Among 11 crystals that contain gold, we look for one that reaches a density of 12.5 g/cm³, within 0.3 g/cm³, calculating each candidate with PBEsol in Quantum ESPRESSO. The following table shows the mean atomic mass, known in advance for every candidate.

| candidate | mean atomic mass (u) |
|---|---|
| AgAu (P4/mmm) | 152.4 |
| NiAu2Sn (Heusler) | 142.8 |
| NbAu7 (Im-3m) | 184.0 |
| ZnAu5Pt6 (P-6m2) | 185.1 |
| GaAu4Pb (R3) | 177.5 |
| RbLiAu2 (P4/mmm) | 121.6 |
| MgAu2SiSe3S (Cm) | 89.4 |
| InAu2N (P4/mmm) | 130.7 |
| In3Au (Fm-3m) | 135.4 |
| ScInAu2 (Heusler) | 138.4 |
| NiAuO2 (P6_3/mmc) | 71.9 |

To choose among the candidates, the search uses what earlier results show for crystals that contain gold, namely that a higher mean atomic mass mostly comes with a higher density. The first candidate, AgAu, gives 15.1 g/cm³. This is too high, so the next candidate has a lower mean atomic mass: InAu2N, with 130.7 u. It gives 9.8 g/cm³. From a straight line through the last two results, the target corresponds to a mean atomic mass of about 141.8 u. Of the crystals left, NiAu2Sn (142.8 u) fits best and returns 14.4 g/cm³. A linear estimate gives a mean atomic mass of about 137.8 u. ScInAu2 comes nearest among the remaining candidates, with 138.4 u, and its result is 12.4 g/cm³. The search ends with ScInAu2, whose value of 12.4 g/cm³ meets the target. In total it needs four runs.